Which of 12 crystals that contain lithium has a volume per atom of 12.9 Å³, within 0.7 Å³? We calculate the volume per atom with PBEsol in VASP 6.6.1, one candidate at a time.

Here is the mean atomic mass of each candidate. These values are already known.

```
candidate,mean atomic mass (u)
RbLiTa2O6 (P4/mmm),55.0
LiZnN (P2_1/c),28.8
Li2CoNiO4 (Imma),24.4
Li2HfPbSe4 (Pmm2),89.4
LiCo6P4 (P-6m2),44.0
LiPbBr3 (cubic perovskite),90.8
LiTaO3 (R3c),47.2
LiZnPTeSe3 (P1),66.8
Li4Mn3NiO8 (R-3m),23.7
LiInFe4O8 (F-43m),33.8
LiTaTe2 (P6_3/mmc),110.8
Li8TeS3 (Pm-3m),23.3
```

Earlier results give us a rule of thumb for crystals that contain lithium. When the mean atomic mass is higher, the volume per atom is mostly larger too. This guides which candidate we try.

1. The first candidate is LiInFe4O8. Its volume per atom comes out as 10.8 Å³.
2. Too low. The next candidate should have a higher mean atomic mass. We choose LiTaO3, whose mean atomic mass is 47.2 u, and get 10.5 Å³.
3. This is further from the target than before, even though LiTaO3 was chosen by the rule of thumb. Clearly the mean atomic mass is not the only thing that matters. We keep going. We are below the target. So we look for a higher mean atomic mass. RbLiTa2O6, at 55.0 u, gives 12.6 Å³.

The search is over after three runs: this crystal is the one we were looking for.